Using MACE-MPA-0 in MACE 0.3.16, we calculate the formation energy of 15 crystals of space group Imm2 that contain nitrogen one by one until we find a formation energy of -1.0858 eV/atom within 0.0500 eV/atom. From earlier calculations we have the following values of volume per atom for the candidates.

| candidate | volume per atom (Å³) |
|---|---|
| SrSi6N8 | 12.031 |
| Al2In3N5 | 13.541 |
| Hf2Ti2MoN5 | 10.678 |
| ScAlGaN3 | 9.986 |
| Ti3Nb2C2N3 | 10.325 |
| Al3AsN2 | 13.652 |
| SrSn6N8 | 19.543 |
| LuAlGaN3 | 10.551 |
| TaVN2 | 9.965 |
| Ga3Fe3N4Cl4 | 15.159 |
| Hf3Sn3N8 | 13.350 |
| ZrHf3N4 | 11.804 |
| YScInN3 | 13.076 |
| SrGe6N8 | 14.126 |
| Nb2CN | 11.344 |

Earlier results for crystals of space group Imm2 that contain nitrogen show that those with a larger volume per atom mostly have a higher formation energy. We use this to decide which candidate to try next.

For Ti3Nb2C2N3, the first crystal we calculate, the formation energy is -1.1974 eV/atom. With the value too low, the next choice is Hf2Ti2MoN5, which has a larger volume per atom of 10.678 Å³ and gives -1.4848 eV/atom. For Hf2Ti2MoN5 the rule of thumb fails, since its result lies further from the target. Other factors besides the volume per atom matter, and the search continues. With the value too low, the next choice is YScInN3, which has a larger volume per atom of 13.076 Å³ and gives -1.1060 eV/atom. We have found the crystal we were looking for, after three runs.